Which of 8 crystals of space group C2/m that contain silicon has a maximum atomic spin moment of 7.13 μB, within 0.20 μB? The maximum atomic spin moment is calculated with PBE+U in VASP for one candidate at a time. For each candidate, earlier calculations give the volume per atom shown in the table.

```
candidate   volume per atom (Å³)
Mn3SiO5                    11.96
Gd2CoSi2                   19.48
Eu3CoSi2Ge                 23.67
Y2NiSi4O12                 12.64
Gd3FeSi3                   20.40
Gd2Ni5Si4                  15.13
Eu2AlSi6                   20.50
La2Cr2SiO9                 12.34
```

For crystals of space group C2/m that contain silicon, earlier results indicate that the maximum atomic spin moment is mostly larger where the volume per atom is larger. The search uses this as a guide.

The first candidate is Gd2Ni5Si4, and its maximum atomic spin moment comes out as 6.92 μB. Since the result is too low, the next candidate has a larger volume per atom. This is Gd2CoSi2, at 19.48 Å³, and it gives 7.05 μB. The crystal thus meets the target within the tolerance, and the search ended.